## Crystals of four elements: selection by elastic constant C11

Which of 9 crystals of four elements has an elastic constant C11 of 62 GPa, within 9 GPa? The elastic constant C11 is calculated with PBEsol in VASP, one candidate at a time.

From earlier calculations, the candidates have the following values of formation energy.

| candidate | formation energy (eV/atom) |
|---|---|
| Al2InP2N (I-4m2) | -0.4767 |
| Mg2InAgSe4 (I-42m) | -0.7876 |
| Mg2SiSnN4 (I-4) | -0.8577 |
| Li3SbTe3S (R3m) | -0.5101 |
| Sr2AlBiO6 (P4/mmm) | -2.2798 |
| BaCaZr2O6 (Fm-3m) | -3.3056 |
| AlCd2CuTe4 (I-42m) | -0.3237 |
| ZnCd2TeS2 (P3m1) | -0.4822 |
| La2HfPbO6 (R-3) | -3.0183 |

Earlier results for crystals of four elements show that those with a higher formation energy mostly have a lower elastic constant C11. This guides the choice of candidates.

The first candidate is Li3SbTe3S, whose elastic constant C11 comes out as 10 GPa. This is too low, so a crystal with a lower formation energy is taken next: Mg2SiSnN4, whose formation energy is -0.8577 eV/atom. It gives 227 GPa. The value lies above the target. The next candidate has a higher formation energy: Mg2InAgSe4, at -0.7876 eV/atom, which gives 63 GPa. This crystal fulfils the requirement. No further candidates are examined.